At which biaxial strain in the (11-20) plane does the mean nearest-neighbour distance of ScInO3 (P3m1) reach 2.1123 Å, within 0.0010 Å? Calculations with r2SCAN in VASP answer this. Calculations are available only at the following settings: -2.4, -1.2, 0, +1.2 and +2.4 %.

The search begins at 0 %, with a result of 2.1204 Å. So far the result is too high. It is known that stretching a crystal usually moves its atoms apart. The search therefore continues with -1.2 % and obtains 2.1124 Å. Here the result meets the tolerance, and the search ends.